The task is to find the biaxial strain in the (001) plane at which FeNi (Pmmn) has a mean nearest-neighbour distance of 2.458 Å, within 0.002 Å. The runs use PBEsol in VASP. Only the following settings are available: -2, -1, 0, +1 and +2 %.

A first calculation at 0 % yields 2.434 Å.

Because stretching a crystal usually moves its atoms apart and the current value is too low, the next setting to try is +2 %. This yields 2.459 Å.

The target was 2.458 Å. This result is within the tolerance, so the search ends.

By interpolation, the value would be exactly 2.458 Å at about +1.92 %.